### Biaxial strain in its plane and the ionisation energy of GaS (single layer)

Using the unnamed code with PBE0, runs for GaS (single layer) at different values of biaxial strain in its plane are made until the ionisation energy comes within 0.010 eV of 7.098 eV. For the structures, a prior PBE relaxation was used. Runs can be done at 0, +1.2, +2.4 and +3.6 % only.

At +2.4 %, the first calculation returns 7.062 eV. That is too low, and one run does not show which way to move, so a second run goes at +3.6 %. It gives 7.003 eV. A straight line through the last two runs reaches the target near +1.7 %. The nearest available setting is +1.2 %, which gives 7.130 eV. No setting meets the tolerance. +1.2 % and +2.4 % are neighbours and bracket 7.098 eV, yet both miss. The nearer one is +1.2 %, with 7.130 eV. Linear interpolation puts the target at roughly +1.8 %.